We seek a crystal among 14 films that contain oxygen with an electron affinity of 3.05 eV, within 0.10 eV. The electron affinity is computed for one candidate at a time. The calculations use PW91 in GPAW. The structures used here come from a relaxation with PBEsol. From earlier calculations we have the following band gaps.

```
candidate       crystal structure                     film  band gap (eV)
ZrTiO4(100)                Pmn2_1                    7.8 Å          3.870
Si2Te3O10(001)                  –   9 Å, Si at the surface          3.337
Ti4SeO7(100)                    –  12 Å, Se at the surface          1.050
MnO2(001)                  rutile                    5.7 Å          0.167
SiO2(0001)                 P3_221                   10.9 Å          3.939
LiTaO3(11-20)                 R3c                    7.7 Å          2.956
GeTe2O6(010)               P2_1/c                   13.8 Å          2.564
InCuO2(11-20)                 R3m                    3.4 Å          0.864
Ti2SO3(001)                     –    9 Å, S at the surface          1.997
HfTiO4(110)                I4_1md                    9.4 Å          2.868
LiNbO3(0001)                  R-3                   18.9 Å          3.822
In2O3(0001)                  R-3c                    9.7 Å          1.474
Be3Te2O(110)                    –   12 Å, O at the surface          0.684
Li2HIO(001)                  Pnma                    6.5 Å          3.949
```

Among films that contain oxygen, a larger band gap mostly goes with a smaller electron affinity. Earlier results show this. We use it to pick the next candidate.

The first candidate is InCuO2(11-20). Its electron affinity comes out as 4.17 eV. This is too high. So a crystal with a larger band gap comes next. That is GeTe2O6(010), with a band gap of 2.564 eV. It gives 4.26 eV. The value for GeTe2O6(010) moved further from the target. The tendency with band gap does not hold here. The search proceeds. To bring the value down, a crystal with a larger band gap is needed. Li2HIO(001), with a band gap of 3.949 eV, gives 2.07 eV. A linear estimate asks for a band gap of about 3.329 eV. Of the remaining crystals, Si2Te3O10(001) is nearest, with 3.337 eV. This gives 3.11 eV. That is the crystal we wanted. The search took four runs.